Target: a band gap of 3.21 eV ± 0.01 eV for NaLiNb2O6 (R3). Parameter varied: pressure. Method: PBEsol, VASP. No setting other than 0, 2, 4 and 8 GPa can be used in the runs.

An initial run at 4 GPa returns 3.17 eV.
Below target, direction unknown. Second run at 2 GPa: 3.15 eV.
Drawing a straight line through the two latest results puts the target near 8.0 GPa, so the next run is at 8 GPa. It gives 3.21 eV.
The result agrees with the target of 3.21 eV to within the tolerance, so the search is complete after three runs.